The volume per atom of ZnAl3GaCdO8 (R3m) and the biaxial strain in the (0001) plane that delivers it

Calculations with r2SCAN, run in the unnamed code, are used to find the biaxial strain in the (0001) plane that brings the volume per atom of ZnAl3GaCdO8 (R3m) to 10.108 Å³, allowing 0.020 Å³ either way. The choice is limited, as the calculations can be carried out only at -1.5, -0.75, 0, +0.75 and +1.5 %.

The first run, at 0 %, gives 10.201 Å³. At this point the value is too high. It is well established that stretching a crystal usually gives it more volume, so -1.5 % is the sensible next step. It gives 10.007 Å³. If the last two results are joined by a straight line, the target lies at about -0.72 %. The nearest setting available, -0.75 %, gives 10.108 Å³. That lies within the tolerance, and no further runs are needed.